**Finding the biaxial strain in the (110) plane that gives GaInN2 (P-4m2) a desired band gap**

We want to find the biaxial strain in the (110) plane at which GaInN2 (P-4m2) has a band gap of 0.576 eV, to within 0.009 eV, using r2SCAN calculations in VASP. Before these calculations, all structures were relaxed with PBEsol. Calculations are available only at the following settings: -2, -1, 0, +1 and +2 %.

At 0 %, the first run gives 0.669 eV. Being above the target, this result calls for a second run to find the trend. At -1 % we obtain 0.671 eV. That moved away from the target. The next run is therefore on the other side, at +2 %, and gives 0.491 eV. The last two runs, joined by a straight line, suggest about +0.6 %. We therefore try +1 %, the nearest available setting, which gives 0.577 eV. Since this agrees with 0.576 eV within the tolerance, the search is complete after four runs.